We search 10 gallium vacancies in crystals that contain sulfur for a defect formation energy of 3.8 eV, within 0.1 eV, calculating one candidate at a time with PET-OMat-S in UPET. The table below lists the maximum shift of a host atom of each candidate from earlier calculations.

```json
[
  {"candidate": "Ga2CS", "crystal structure": "R3m", "defect": "Ga vacancy (3-fold site), cell of 27 atoms", "max. shift of a host atom (Å)": 0.3},
  {"candidate": "ZnGaPS", "crystal structure": "R3m", "defect": "Ga vacancy, cell of 27 atoms", "max. shift of a host atom (Å)": 0.1},
  {"candidate": "Ga2S3", "crystal structure": "Cc", "defect": "Ga vacancy (site 1 of 2), cell of 29 atoms", "max. shift of a host atom (Å)": 1.3},
  {"candidate": "Ga2CdS4", "crystal structure": "I-4", "defect": "Ga vacancy (site 2 of 2), cell of 34 atoms", "max. shift of a host atom (Å)": 0.1},
  {"candidate": "GaS", "crystal structure": "–", "defect": "Ga vacancy, sheet, cell of 35 atoms", "max. shift of a host atom (Å)": 1.2},
  {"candidate": "Ga2SeS", "crystal structure": "–", "defect": "Ga vacancy (next to 1 Ga and 3 Se), sheet, cell of 35 atoms", "max. shift of a host atom (Å)": 1.4},
  {"candidate": "Ga2TeS2", "crystal structure": "I4_1md", "defect": "Ga vacancy, cell of 29 atoms", "max. shift of a host atom (Å)": 1.1},
  {"candidate": "MnGa2S4", "crystal structure": "I-4", "defect": "Ga vacancy (site 2 of 2), cell of 34 atoms", "max. shift of a host atom (Å)": 0.6},
  {"candidate": "Ga2SeS2", "crystal structure": "I4_1md", "defect": "Ga vacancy, cell of 39 atoms", "max. shift of a host atom (Å)": 1.1},
  {"candidate": "Ga4In2SeS5", "crystal structure": "–", "defect": "Ga vacancy (site 3 of 4), sheet, cell of 35 atoms", "max. shift of a host atom (Å)": 1.2}
]
```

Among gallium vacancies in crystals that contain sulfur, a larger maximum shift of a host atom has mostly gone with a lower defect formation energy in earlier results, and the search uses this as a guide.

The first candidate is the Ga vacancy in ZnGaPS, with a defect formation energy of 4.4 eV. This is too high, so a crystal with a larger maximum shift of a host atom is next: the Ga vacancy in Ga2CS, with a maximum shift of a host atom of 0.3 Å. It gives 4.7 eV. The result for the Ga vacancy in Ga2CS moved away from the target, against the rule of thumb, so the maximum shift of a host atom is not all that counts. The search continues. Being above the target, this calls for a larger maximum shift of a host atom. The Ga vacancy in MnGa2S4, at 0.6 Å, gives 3.8 eV. This crystal satisfies the tolerance and is the one looked for, and the search concludes after three runs.